### Screening crystals of space group Fmmm for a chosen Fermi velocity

Here 10 crystals of space group Fmmm are screened for a Fermi velocity of 6.79 ×10⁵ m/s, with a tolerance of 0.10 ×10⁵ m/s, by calculating one candidate after the other with PBE in FLEUR MaX-R8.1. These calculations start from structures that had already been relaxed with PBEsol. The mean atomic mass is already known for every candidate and is listed below.

| candidate | mean atomic mass (u) |
|---|---|
| Nb2F | 68.3 |
| AgW2 | 158.5 |
| AgRe2 | 160.1 |
| NbMo2 | 94.9 |
| TiMo2 | 79.9 |
| TaW2 | 182.9 |
| Nb2W | 123.2 |
| Ta2F | 127.0 |
| Ta2W | 181.9 |
| ReW2 | 184.6 |

For crystals of space group Fmmm, earlier results show that the Fermi velocity is mostly higher where the mean atomic mass is higher, so the search follows that trend.

The search begins with AgRe2, for which the Fermi velocity is 6.63 ×10⁵ m/s. Being too low, this calls for a candidate with a mean atomic mass that is higher. Ta2W, at 181.9 u, gives 5.67 ×10⁵ m/s. For Ta2W the value went the wrong way despite the rule of thumb, which shows that the mean atomic mass alone does not decide the outcome. Even so, the search goes on. As the result lies below the target, the search continues with ReW2, where the mean atomic mass is higher at 184.6 u, and obtains 6.77 ×10⁵ m/s. This is the crystal we were looking for, so the search stops here.